This page records a search for the pressure at which the minimum direct gap of Bi2TeO6 (Cmce) comes to 3.408 eV, with a tolerance of 0.010 eV. All runs use DD-r2SCANH in VASP. For the structures, we used geometries relaxed with r2SCAN. The runs are restricted to 0, 3, 6 and 9 GPa. No other settings can be used.

A first calculation at 3 GPa yields 3.307 eV. Too low, then, and with one run there is no telling which direction helps. A run at 0 GPa follows and yields 3.208 eV. A straight line through the last two runs reaches the target at about 6.1 GPa. The nearest available setting is 6 GPa, which gives 3.404 eV. This meets the target of 3.408 eV within the tolerance, so no further runs are needed.